We searched for the biaxial strain in the (001) plane at which the mean nearest-neighbour distance of Si2GeSn3N8 (Pm) equals 1.8533 Å to within 0.0004 Å. All runs used PBEsol as implemented in VASP 6.6.1. Runs can be performed at -3.6, -2.4, -1.2 and 0 %, and at no other setting.

A first calculation at −1.2 % yielded 1.8585 Å.

So far the result is too high. It is known that stretching a crystal usually moves its atoms apart. The search therefore moves to −2.4 %. There the value is 1.8555 Å.

A straight line through the last two runs reaches the target at about −3.3 %. The nearest available setting is −3.6 %, which gave 1.8535 Å.

This lies within the tolerance of the target value. No further runs are needed.